The question is at which biaxial strain in the (001) plane the mean nearest-neighbour distance of Ti5NbC2N2 (C2) reaches 2.1087 Å, within 0.0020 Å. I answered it with r2SCAN calculations in VASP 6.6.1. The calculations can only be done at -2, -1, 0, +1 and +2 %. Any answer has to come from that set.

Starting at 0 %, the result is 2.0995 Å.

As the value is too low and stretching a crystal usually moves its atoms apart, the search shifts to +2 %. That run gave 2.1189 Å.

The linear estimate from the last two runs is about +0.9 %. I used the nearest available setting, +1 %, and got 2.1090 Å.

This one is inside the tolerance, which ends the search.